# Searching among crystals of two elements for a given quasiparticle mass enhancement

With PBEsol+DMFT in w2dynamics, the quasiparticle mass enhancement of 11 crystals of two elements is calculated in turn to find one within 0.04 of 1.08. Before these calculations, all structures had been relaxed with PBEsol. DMFT describes the paramagnet at 600 K.

Known values of maximum lasting d-shell moment from earlier calculations:

| candidate | max. lasting moment of a d shell (μB) |
|---|---|
| TiCu (Pmma) | 0.3 |
| FeSi2 (P4/mmm) | 0.2 |
| FeIr7 (Fm-3m) | 1.3 |
| Co7Ni (Fm-3m) | 0.7 |
| PdSe2 (Pa-3) | 0.1 |
| Cr3Pt (Pm-3n) | 0.6 |
| NbAs (WC type) | 0.1 |
| FeGe2 (I4/mcm) | 0.8 |
| TaCo2 (cubic Laves) | 0.2 |
| VO2 (rutile) | 0.6 |
| AgRu (R-3m) | 0.4 |

Earlier results for crystals of two elements show that those with a larger maximum lasting d-shell moment mostly have a larger quasiparticle mass enhancement. This guides the choice.

The search starts with FeSi2: 1.32.

The value is too high, so PdSe2 is tried next for its smaller maximum lasting d-shell moment of 0.1 μB. It gives 1.09.

The search therefore ends here with the crystal sought.